# Determination of the pressure that yields a target density in NbPb2BiO6 (P4/mmm)

This section determines the pressure at which the density of NbPb2BiO6 (P4/mmm) equals 8.897 g/cm³ to within 0.020 g/cm³, using MACE-MPA-0 calculations in MACE. Runs can be performed at 0, 2, 4 and 6 GPa and at no other settings.

At 0 GPa, the first calculation yields 8.607 g/cm³.

The current value is too low. It is known that pressure raises the density. The search therefore moves to 2 GPa, which yields 8.753 g/cm³.

A straight line through the last two runs reaches the target at about 4.0 GPa. The nearest available setting, 4 GPa, gives 8.891 g/cm³.

With this result inside the tolerance, the search ends.